The question addressed here was at which share of S replaced by Se the volume per atom of BiSCl (Pnma) would equal 25.7 Å³ to within 0.1 Å³. It was answered with r2SCAN+D3(BJ) calculations in VASP. The grid of settings comprised 0, 25, 50, 75 and 100 % only.

The first run, at 100 %, gave 27.9 Å³. The starting run was made at the end of the available range, and its value was too high. Only settings on one side were left, and 50 % was tried next. It gave 27.3 Å³. The target had not yet been reached, although the last step went the right way, so the next run was made at 25 %, with the result 26.4 Å³. From the last two points, a linear estimate put the target at roughly 6 %. The closest setting, 0 %, was used next and gave 25.7 Å³. The value was within the tolerance, and the search was complete after four runs.